Biaxial strain in the (0001) plane needed for a given elastic constant C33 in RbYS2 (R-3m)

At what biaxial strain in the (0001) plane is the elastic constant C33 of RbYS2 (R-3m) equal to 87.6 GPa, within 0.6 GPa? PBEsol calculations in Quantum ESPRESSO 7.5 give the answer. Runs are possible only at the following settings: -0.8, 0, +0.8 and +1.6 %.

First run: 0 %, result 83.4 GPa. That is too low, and one run does not show which way to go. A second run at +1.6 % gives 76.0 GPa. By a straight line through the last two points, the target lies at about -0.91 %. -0.8 % is the nearest setting and gives 87.3 GPa. That result is close enough to 87.6 GPa. The search stops after three runs.